# Biaxial strain in the (001) plane as a control parameter for the volume per atom of CrInBr3 (P2_1/c)

At which biaxial strain in the (001) plane does CrInBr3 (P2_1/c) reach a volume per atom of 28.005 Å³, within 0.020 Å³? We determine this by rev-vdW-DF2 calculations with VASP. The runs can only be carried out at the following settings: -1.5, -1, -0.5 and 0 %.

At -1.5 %, the first calculation gives 27.909 Å³. Known from physics: stretching a crystal usually gives it more volume. With the current value too low, the search moves to -1 % and obtains 28.010 Å³. Since this value is within the tolerance, we stop here, after two runs. Between the runs, an interpolation puts the exact target of 28.005 Å³ near -1.025 %.